The pressure is varied until the calculated minimum direct gap of InCuO2 (P6_3/mmc) comes within 0.010 eV of 0.816 eV. All runs use PBE in FLEUR. The crystal structures were relaxed beforehand with PBEsol, a different method from the one used for these values. The setting can take only the values 0, 2, 4 and 8 GPa, and no others are available for calculation.

The first run, at 8 GPa, gives 0.958 eV.

At the limit of the range the value obtained was higher than required. The search therefore moves inward to 2 GPa, for which the calculation gives 0.813 eV.

This result lies within the tolerance, and the search ended.

By interpolation between the calculated points, the setting for exactly 0.816 eV is about 2.12 GPa.